## Biaxial strain in the (0001) plane needed for a chosen volume per atom in SiC (P6_3mc)

Which biaxial strain in the (0001) plane brings the volume per atom of SiC (P6_3mc) to 10.677 Å³ within 0.040 Å³? Runs with PET-OMat-S in UPET answer this. The search is limited to -2, -1, 0, +1 and +2 %. Runs at other settings are not possible.

Starting at 0 % yields 10.486 Å³. So far the result is too low. We know that stretching a crystal usually gives it more volume. This points to +2 %, which gives 10.872 Å³. A straight line through the last two runs reaches the target near +1.0 %. The closest available setting is +1 %, which gives 10.677 Å³. The value is close enough. The search ends after three runs.